The question here is at which strain along [100] under uniaxial stress the volume per atom of HfSnPb2O6 (Pmm2) reaches 13.926 Å³, within 0.008 Å³. We answer it with PBEsol calculations in VASP 6.6.1. For this question the available settings are -0.8, 0, +0.8 and +1.6 %. Intermediate values cannot be run.

At -0.8 %, the first calculation gives 13.815 Å³. The result so far is too low, and stretching a crystal usually gives it more volume. On that basis the search continues with 0 %, which returns 13.867 Å³. From the last two runs, a linear estimate gives about +0.91 %. At +0.8 %, the nearest available setting, the result is 13.922 Å³. This meets the target of 13.926 Å³ within the tolerance, so no further runs are needed.

Below, the same runs are set out in a single table, in the order in which they were carried out.

| strain (%) | volume per atom (Å³) |
|---|---|
| -0.8 | 13.815 |
| 0 | 13.867 |
| 0.8 | 13.922 |